## Setting the thickness of a hydrogen-capped film with (001) faces to reach a wanted electron affinity for Ge (diamond)

Let us find the thickness of a hydrogen-capped film with (001) faces at which Ge (diamond) reaches an electron affinity of 4.05 eV, to within 0.04 eV. We try settings one at a time, calculating each with SIESTA 5.4.2 at the PBEsol level. All crystal structures were first relaxed with PBE, and the calculations were then done on those structures. For this exercise, a calculation can be done at 4.3, 8.6, 13 and 17.3 Å, but not in between or beyond these values.

The first run, at 8.6 Å, gives 3.70 eV. The value is below the target, but a single run does not show the direction. A second run at 4.3 Å gives 3.26 eV. That moved us away from the target. We turn around and run 13 Å, which gives 3.93 eV. That step helped but fell short. Going on to 17.3 Å gives 4.07 eV. That is close enough to the target of 4.05 eV, and we can stop.